At which share of Se replaced by S does the band gap of Bi3SbSe6 (single layer) reach 0.678 eV, within 0.002 eV? This is determined by calculations with PBEsol in VASP. No settings other than 0, 8.3, 41.7 and 100 % were considered in the calculations.

The value obtained in the first run, at 41.7 %, is 0.704 eV. The result lies above the target. To find the direction, a second run is performed at 0 %, which yields 0.672 eV. A linear estimate through the last two results gives about 7.8 %. The closest available setting, 8.3 %, is used next and yields 0.677 eV. The deviation from the target is within the tolerance. The search was therefore closed.